For Si2GeSn3N8 (Pm), runs with PBEsol in VASP were used to locate the share of Sn replaced by Hf that gives a band gap of 1.58 eV ± 0.04 eV. Calculations are available only at the following settings: 0, 33.3, 66.7 and 100 %.

The first run, at 33.3 %, gives 1.45 eV. The value is too low, and a single point does not indicate the direction of change. A second run at 0 % gives 1.19 eV. The direction of the last step was wrong, so 66.7 % is tried next, with a result of 1.57 eV. The result is close enough to 1.58 eV, so no further runs are needed. The search took three runs.